# Finding a crystal with a set phonon-limited resistivity at 300 K among crystals that contain scandium

There are 8 candidates, all crystals that contain scandium. The goal is a phonon-limited resistivity at 300 K of 28.85 μΩ cm, with a tolerance of 3.00 μΩ cm. Calculations use r2SCAN in the unnamed plane-wave code, one crystal at a time. Earlier calculations give the Drude plasma energy of each candidate:

| candidate | structure | Drude plasma energy (eV) |
|---|---|---|
| ScB2 | P6/mmm | 5.59 |
| Sc2N | I4_1/amd | 2.46 |
| Sc3InB | Pm-3m | 2.80 |
| ScAl3 | Cu3Au type | 5.92 |
| ScHfN2 | R-3m | 6.77 |
| ScPd3 | Cu3Au type | 4.90 |
| ScPt3 | Cu3Au type | 4.93 |
| MgSc3O | Pm-3m | 2.84 |

For crystals that contain scandium, Drude plasma energy and phonon-limited resistivity at 300 K tend to move in opposite directions. Earlier results show a higher Drude plasma energy mostly paired with a lower phonon-limited resistivity at 300 K. This steers the choice. First up: ScAl3, with a calculated phonon-limited resistivity at 300 K of 6.25 μΩ cm. The result falls short of the target. So the search moves to a lower Drude plasma energy, picking ScPt3 (4.93 eV). The result is 16.59 μΩ cm. This undershoots. The search turns to ScPd3, whose Drude plasma energy is lower at 4.90 eV. The result is 11.28 μΩ cm. Against expectation, ScPd3 moved the result away from the target. The Drude plasma energy does not explain everything. As the result is too low, MgSc3O is taken next, its Drude plasma energy of 2.84 eV being lower. The calculation gives 28.02 μΩ cm. This crystal fits the requirement. No further candidates are needed.